Screening crystals that contain oxygen for a target effective electron mass

To find an effective electron mass of 0.433 mₑ, within 0.010 mₑ, among 8 crystals that contain oxygen, we calculate the effective electron mass of single candidates in turn, with SCAN in GPAW. Before these calculations, the structures were relaxed with a different method, PBEsol. The minimum direct gap of each candidate is known from earlier calculations and is listed below.

| candidate | structure | minimum direct gap (eV) |
|---|---|---|
| Si3GeO8 | C2 | 5.452 |
| MgSb2O6 | P4_2/mnm | 1.942 |
| KBaZrNbO6 | F-43m | 2.856 |
| Sc2GaInO6 | Cm | 3.360 |
| NbGaO4 | C2/m | 4.342 |
| MgAs2O6 | P4_2/mnm | 1.141 |
| ZrHfGe2O8 | I-4m2 | 4.953 |
| Na2TaNbO6 | Fm-3m | 2.436 |

To choose the next candidate, we use a trend seen in earlier results for crystals that contain oxygen: where the minimum direct gap is larger, the effective electron mass is mostly larger as well. Our first candidate, MgAs2O6, has an effective electron mass of 0.288 mₑ. The result is below the target. We therefore try MgSb2O6, with a larger minimum direct gap of 1.942 eV, and obtain 0.293 mₑ. The value lies below the target. Moving to a larger minimum direct gap, we calculate Na2TaNbO6, whose minimum direct gap is 2.436 eV, and get 0.430 mₑ. This crystal meets the requirement, which completes the search.